At which biaxial strain in the (001) plane does the volume per atom of Li4VInO6 (Cm) reach 11.550 Å³, to within 0.009 Å³? Calculations with PBEsol in Quantum ESPRESSO answer the question. The available runs cover -1, -0.5, 0, +0.5 and +1 % and nothing in between.

At 0 %, the first calculation yields 11.501 Å³. So far the result is too low, and stretching a crystal usually gives it more volume. That points the search toward +1 %, where the value becomes 11.582 Å³. Treating the change between the last two runs as linear, we expect the target near +0.60 %. The run at +0.5 %, the nearest available, gives 11.547 Å³. The value meets the target of 11.550 Å³ within the tolerance. The search is complete after three runs.